**Identifying, among crystals that contain mercury, a crystal with a given effective electron mass**

Among 11 crystals that contain mercury, a crystal with an effective electron mass of 0.096 mₑ, within 0.010 mₑ, was sought by calculating the effective electron mass of one candidate after another with r2SCAN in GPAW.

The table below lists the candidates together with their minimum direct gap, taken from earlier calculations.

```
candidate     structure  minimum direct gap (eV)
ZnHg3SeS3            Pm                      0.3
Cd4Hg2Se3S3        P3m1                      0.4
CdAg2HgAs2S6         P1                      1.7
Hg2Pb3S5           C2/m                      0.9
ZnCdHgSe3          P3m1                      0.4
MgCdHg2S4          Pmm2                      1.1
Ga2HgSe4            I-4                      1.5
Na2HgS2          I4/mmm                      2.2
ZnHgS2              R3m                      0.8
Zn5HgSe6             Pm                      1.2
ZnHgSe2            P3m1                      0.3
```

In earlier results for crystals that contain mercury, the minimum direct gap and the effective electron mass mostly rise together, and this relation guided which candidate came next.

1. The initial candidate, Ga2HgSe4, has a calculated effective electron mass of 0.142 mₑ.
2. This is too high, so a crystal with a smaller minimum direct gap is taken next: Zn5HgSe6, with a minimum direct gap of 1.2 eV. It gives 0.103 mₑ.

Its result meets the target of 0.096 mₑ within the tolerance, which identifies it as the crystal sought.